### The ionisation energy of films that contain magnesium: a screening for a target value

The question is which of 8 films that contain magnesium has an ionisation energy of 3.9 eV, to within 0.1 eV. Candidates are calculated one after the other with PBEsol in VASP. Previous calculations have determined the band gap of all candidates. The table gives these results.

| candidate | crystal structure | film | band gap (eV) |
|---|---|---|---|
| MgSnO2(010) | P2_1/m | 7.1 Å | 1.718 |
| MgHf2O5(001) | Cmcm | 5.2 Å | 3.276 |
| MgGeN2(100) | Pna2_1 | 8.3 Å | 1.369 |
| MgCdHgTe3(010) | Imm2 | 6.9 Å | 1.353 |
| MgCdF4(100) | Cmmm | 7.0 Å | 3.774 |
| Mg3HgTe2S2(11-20) | P3m1 | 8.6 Å | 1.834 |
| CaMg2Sb2(0001) | P-3m1 | 22.4 Å | 0.997 |
| MgZn2S3(11-20) | R3m | 7.7 Å | 2.835 |

The choice among candidates rests on a trend seen earlier for films that contain magnesium. There, a higher ionisation energy mostly accompanies a larger band gap.

First, MgHf2O5(001) is examined. Its ionisation energy is 5.5 eV.

The value exceeds the target, so the search moves to a smaller band gap. The next candidate, Mg3HgTe2S2(11-20), has 1.834 eV. It yields 5.5 eV.

The result is above the target. Moving to a smaller band gap leads to MgCdHgTe3(010), whose band gap is 1.353 eV. The calculation gives 5.2 eV.

Since the result is too high, a candidate with a smaller band gap is chosen. CaMg2Sb2(0001) has a band gap of 0.997 eV and gives 3.9 eV.

With this result the sought crystal is found. The search is complete.